At which thickness of a film with (0001) faces does the surface energy of GeO2 (P3_121) reach 0.649 J/m², within 0.004 J/m²? Calculations with PBEsol in GPAW 26.7.0 answer this. Runs can be performed at 5.7, 9.5, 13.3 and 17.1 Å and at no other setting.

First run: 5.7 Å, with 1.776 J/m². With the first run at an extreme setting giving too high a value, the search can continue on one side only. It continues with 9.5 Å, which gives 0.672 J/m². The last step went the right way but not far enough, so the next run is at 13.3 Å, further on. It gives 0.660 J/m². The change went the right way but not far enough. At 17.1 Å, further on, the result is 0.650 J/m². The result is within the tolerance, so the search stops here, after four runs.